This brief records a search for the share of Y replaced by Lu that brings the formation energy of Y2O3 (R-3c) to -3.8803 eV/atom, to within 0.0090 eV/atom, using MACE-MPA-0+D3(BJ) as implemented in MACE. The admissible settings are limited to 0, 25, 50, 75 and 100 %.

The search begins at 100 %, which gives -3.9202 eV/atom. An extreme setting was used for the first run, and the resulting value fell short of the target. The remaining settings all lie on one side of it. Of these, 50 % came next and gave -3.8358 eV/atom.

The straight line through the previous two results meets the target at about 76 %. Taking the nearest available setting, 75 %, the value obtained is -3.8766 eV/atom. The value is sufficiently close to the target of -3.8803 eV/atom, and the search is complete after three runs.